At which biaxial strain in the (100) plane does the volume per atom of BaPd2SeC (P4mm) reach 18.417 Å³, within 0.040 Å³? LDA calculations in SIESTA 5.4.2 answer this. The entries for this crystal cover -1, 0, +1 and +2 % and no other settings.

At 0 %, the starting point, the result is 18.338 Å³.

The last result is too low. As stretching a crystal usually gives it more volume, the next candidate is +1 %, whose run gives 18.533 Å³. The search ends without a setting that satisfies the tolerance. The results for the neighbours 0 % and +1 % lie on either side of 18.417 Å³. The better of the two is 0 %, at 18.338 Å³. Linear interpolation between them suggests a setting of about +0.4 %.